Calculations with LDA in CP2K are used to find a suitable biaxial strain in its plane for Pb2SeS (single layer). The target is a mean nearest-neighbour distance of 2.670 Å. The tolerance is 0.001 Å. Runs are possible only at the following settings: -1.6, -0.8, 0, +0.8 and +1.6 %.

The search starts at 0 %. The result is 2.674 Å. The first value exceeds the target. To find the direction, a second run is made at +1.6 %. Its result is 2.667 Å. The last two results define a straight line. This line meets the target at about +0.91 %. The next run uses the nearest setting, +0.8 %, and gives 2.670 Å. The target of 2.670 Å is reached within the tolerance. The search stops after three runs.